**Searching over the pressure for a wanted lattice parameter a of Al4CuPt (P4/mmm)**

At which pressure does the lattice parameter a of Al4CuPt (P4/mmm) reach 4.20 Å? We allow a tolerance of 0.01 Å and find the answer with PBE calculations in VASP. It helps to know from the start that runs are possible only at 0, 2, 4 and 6 GPa and at no setting in between.

The search starts at 6 GPa, where the result is 4.14 Å.

The value so far is too low. We know that pressure usually shortens the lattice parameters, so the next setting should lie on the side this points to. We try 2 GPa, which gives 4.20 Å. Because this is within the tolerance, the search is finished after two runs.